### Search over share of Ge replaced by Sn for a chosen lattice parameter a of GeC (single layer)

At which share of Ge replaced by Sn does the lattice parameter a of GeC (single layer) reach 3.4229 Å, within 0.0200 Å? I answer this with PET-OMat-S calculations in UPET 0.3.1. Calculations can be run at 0, 25, 50, 75 and 100 %, but not at values in between or beyond these.

The first run, at 100 %, gives 3.5850 Å. Because the first run, at the end of the range, gave a value that was too high, I could only move in one direction. I chose 75 % and obtained 3.4986 Å. From the last two runs, a linear estimate gives roughly 53 %. I use 50 %, as close as the settings allow, and get 3.4103 Å. That is within the tolerance, so the search stops here.